The task is to find a crystal with an effective electron mass of 0.057 mₑ, within 0.010 mₑ, among 10 crystals of space group P1. The effective electron mass of each candidate is computed separately with r2SCAN in the unnamed code. The band gap of each candidate is known from earlier calculations and is listed below.

| candidate | band gap (eV) |
|---|---|
| GaIn5As2P4 | 0.783 |
| GaAg2BSe3S | 1.558 |
| LuYAl6O12 | 4.764 |
| ZnAg2GeTe2Se2 | 0.544 |
| TiSiSnO6 | 4.067 |
| Zn2HgSe3 | 0.653 |
| AlGa3InBP6 | 1.486 |
| AlIn5SbAs3P2 | 0.555 |
| Li2AlInSeS3 | 3.217 |
| GaAg2BSeS3 | 1.915 |

In earlier results for crystals of space group P1, crystals with a larger band gap mostly have a larger effective electron mass. This rule, which applies to crystals of space group P1, directs the search.

A first calculation, for Li2AlInSeS3, yields an effective electron mass of 0.369 mₑ. The value exceeds the target, so the choice moves to a smaller band gap. GaAg2BSeS3 (1.915 eV) gives 0.199 mₑ. A straight line through the last two results puts the target at a band gap of about 0.827 eV. Of the remaining candidates, GaIn5As2P4 comes nearest (0.783 eV). It gives 0.058 mₑ. The condition is satisfied, and the search is complete after three runs.